This search looks for the biaxial strain in the (001) plane at which the density of ZrTiGe2 (Pmma) comes to 6.860 g/cm³, to within 0.004 g/cm³. PBEsol calculations, run in GPAW 26.7.0. The available settings are -2, -1, 0, +1 and +2 %, and no others can be run.

First run at 0 % gives 6.897 g/cm³.

Current result: too high. Because stretching a crystal usually lowers its density, +2 % is the setting to try next. The run gives 6.857 g/cm³. That meets the target of 6.860 g/cm³ within tolerance. Search closed after two runs.